To determine the pressure at which PtSiSnC (P3m1) attains a lattice parameter c of 13.840 Å, within 0.003 Å, a series of PET-OMat-S calculations was carried out in UPET. Only the settings 0, 3, 6, 9 and 12 GPa can be examined, as the runs are restricted to these values.

The search begins at 12 GPa, where the value is 13.828 Å. Because pressure usually shortens the lattice parameters, a result that is too low points to the side of the range where 6 GPa lies, and the run at that setting gave 13.851 Å.

A linear estimate based on the two most recent runs places the target near 8.9 GPa, so the next calculation is made at 9 GPa, the closest available setting. It yields 13.839 Å. This is close enough to the target of 13.840 Å, and the search ended after three runs.